Tuning the maximum atomic spin moment of LaMnCo (Imma) through the biaxial strain in the (001) plane

The goal is to find the biaxial strain in the (001) plane at which the maximum atomic spin moment of LaMnCo (Imma) comes to 2.629 μB, give or take 0.010 μB. The tool for this is LDA (VWN), run in FLEUR MaX-R8.1. The atomic positions and cells come from an earlier relaxation with PBE. Runs were possible at a fixed set of values, namely -3, -1.5, 0, +1.5 and +3 %.

A first run at 0 % returns 2.649 μB.

The result lies above the target. A second run, at -1.5 %, is needed to find the direction. It yields 2.601 μB. The search stops here with no setting that fits. Neighbouring settings -1.5 % and 0 % give results on either side of 2.629 μB. Neither is within the tolerance. Setting 0 % comes closest, with 2.649 μB. Linear interpolation puts the target at around -0.6 %.